The biaxial strain in the (001) plane at which Ga2AsP (Pmn2_1) attains a prescribed density

Calculations with PBEsol, carried out in VASP 6.6.1, are used to find the biaxial strain in the (001) plane at which Ga2AsP (Pmn2_1) has a density of 4.825 g/cm³, to within 0.008 g/cm³. At settings other than -1, 0, +1 and +2 %, no runs could be done.

The search begins at 0 %, where the result is 4.777 g/cm³. It is known that stretching a crystal usually lowers its density. With the current value too low, the search therefore moves to -1 %, where the result is 4.830 g/cm³.

The deviation from the target is now within the tolerance, and the search is concluded. A value of exactly 4.825 g/cm³ corresponds, by interpolation, to about -0.91 %.